**Finding the biaxial strain in the (100) plane at which Ga5In3TeSe7 (Cm) reaches a target volume per atom**

Goal: find the biaxial strain in the (100) plane that gives Ga5In3TeSe7 (Cm) a volume per atom of 27.676 Å³, to within 0.050 Å³. Method: MACE-MPA-0+D3(BJ) in MACE. Runs are possible only at 0, +0.8, +1.6 and +2.4 %.

The search begins at 0 %, where the value is 27.387 Å³. We try +1.6 % next, because the value is too low and stretching a crystal usually gives it more volume. The run gives 28.034 Å³. From the last two runs, a linear estimate gives about +0.71 %. The closest setting we can use is +0.8 %. This gives 27.710 Å³. This is within the tolerance. The search ends after three runs.

The table lists all runs described above, in the order they were made.

| strain (%) | volume per atom (Å³) |
|---|---|
| 0 | 27.387 |
| 1.6 | 28.034 |
| 0.8 | 27.710 |